Tuning the mean nearest-neighbour distance of PbSe (single layer) through the share of Se replaced by Te

Using UPET at the PET-OMAD-S level, I search for the share of Se replaced by Te that brings the mean nearest-neighbour distance of PbSe (single layer) to 2.8738 Å, with a tolerance of 0.0100 Å. Only the settings 0, 25, 50, 75 and 100 % could be computed, so the answer has to be chosen from among them.

My first run, at 25 %, gives 2.8481 Å.

Since the result is too low and one run does not indicate the direction, I add a run at 0 %, which gives 2.7904 Å.

The previous step led away from the target. A run on the other side, at 50 %, yields 2.8994 Å.

No setting met the target. The target of 2.8738 Å lies between the results for 25 % and 50 %, which are neighbouring settings, but neither result is within the tolerance. The closest is 50 %, with 2.8994 Å. A linear interpolation between the two suggests the target would be reached at about 38 %.